### Biaxial strain in the (001) plane as a control on the mean nearest-neighbour distance of AlCu3 (Pmmn)

For AlCu3 (Pmmn), the question is which biaxial strain in the (001) plane yields a mean nearest-neighbour distance of 2.482 Å within 0.004 Å. Calculations with PBEsol, carried out in VASP, provide the answer. It should be kept in mind that the calculations were restricted to -3, -2, -1 and 0 %.

At 0 %, the initial run returns 2.556 Å. The current value is too high, and the physics offers a clear guide here: stretching a crystal usually moves its atoms apart. Following this, the search turns to -2 %, where the value is 2.506 Å. A linear estimate from the last two results places the target near -3.0 %. We therefore run at -3 %, the closest available setting, and obtain 2.480 Å. That result is close enough to the target, so no further runs are needed. In total the search took three runs.